Which of 11 crystals of space group C2/m has a maximum zone-centre phonon frequency without LO shift of 124 cm⁻¹, within 10 cm⁻¹? The maximum zone-centre phonon frequency without LO shift is calculated for one candidate at a time with PET-MAD-S 1.6 in UPET.

Earlier calculations provide the mean nearest-neighbour distance of every candidate. The table shows them.

| candidate | mean nearest-neighbour distance (Å) |
|---|---|
| AlWS4 | 2.3125 |
| Zr8Si7Ge | 2.6985 |
| Na6LiAuS4 | 2.5435 |
| Hf3P4 | 2.5678 |
| Li3In2Bi2 | 2.8621 |
| Hf3CN2 | 2.2621 |
| Hf5NbC6 | 2.2867 |
| Ti2NbVN4 | 2.0850 |
| Hf2TiWO8 | 1.9952 |
| Pb8Te7Se | 3.2267 |
| Hf4TiC5 | 2.2677 |

The candidates are crystals of space group C2/m. In earlier results for such crystals, a larger mean nearest-neighbour distance mostly went with a lower maximum zone-centre phonon frequency without LO shift. This rule guides the search.

The first candidate is Hf3P4. Its maximum zone-centre phonon frequency without LO shift comes out at 404 cm⁻¹. The result lies above the target. Next is Pb8Te7Se, with a larger mean nearest-neighbour distance of 3.2267 Å. It gives 124 cm⁻¹. This crystal meets the target of 124 cm⁻¹. The search stops here.